The aim was to find the biaxial strain in the (0001) plane at which the density of Ba2TaBiO6 (R-3) reached 7.660 g/cm³, within 0.020 g/cm³. Calculations with PBE in GPAW 26.7.0 were used. Runs were possible only at -2, -1, 0, +1 and +2 %.

A first calculation at 0 % returned 7.796 g/cm³. The value so far was too high. Since stretching a crystal usually lowers its density, the next run used +1 %, which gave 7.712 g/cm³. The last two results, joined by a straight line, pointed to about +1.6 %. The nearest setting was +2 %, which gave 7.624 g/cm³. Results for the neighbouring settings +1 % and +2 % fell on either side of 7.660 g/cm³, both outside the tolerance, so no setting was found. Interpolating linearly gave about +1.6 %. The closest run was +2 %, with 7.624 g/cm³.